The aim is a density of states near the Fermi level of 0.465 states/eV per atom, within 0.040 states/eV per atom, among 15 films that contain molybdenum. Each candidate gets its own PBEsol calculation in GPAW. Mean nearest-neighbour distances for each candidate, from earlier calculations:

| candidate | crystal structure | film | mean nearest-neighbour distance (Å) |
|---|---|---|---|
| TaWMo(110) | I4mm | 9.0 Å | 2.6649 |
| W2Mo5(100) | C2/m | 4.7 Å | 2.4464 |
| RuMoGe2(100) | P2_1 | 14.7 Å | 2.4659 |
| TiMoSi2(010) | P-6m2 | 8.8 Å | 2.5036 |
| MoGe2(001) | Pnma | 8.5 Å | 2.5675 |
| Ta2MoB6(11-20) | – | 9 Å, Mo at the surface | 1.9725 |
| NbMoB4(11-20) | P6/mmm | 4.6 Å | 1.9518 |
| MoSi(001) | P2_13 | 9.7 Å | 2.4863 |
| TaW2Mo2(100) | C2/m | 19.4 Å | 2.6687 |
| MoSi2C3(010) | Imm2 | 4.8 Å | 1.8212 |
| ReMo4(100) | C2/m | 6.4 Å | 2.5757 |
| TaMo(100) | Cmmm | 11.2 Å | 2.6797 |
| IrMo(11-20) | WC type | 5.5 Å | 2.5886 |
| Ta3Co2Mo(110) | Fmm2 | 8.5 Å | 2.4812 |
| Ti2AlMo(110) | Heusler | 8.9 Å | 2.6472 |

Previous data on films that contain molybdenum link a larger mean nearest-neighbour distance to a higher density of states near the Fermi level in most cases, and that steers which candidate comes next. For TaMo(100), the first candidate, the calculated density of states near the Fermi level is 1.167 states/eV per atom. Too high. Next is Ta2MoB6(11-20), which has a smaller mean nearest-neighbour distance (1.9725 Å), giving 0.464 states/eV per atom. This is the crystal we were looking for, so the search stops here.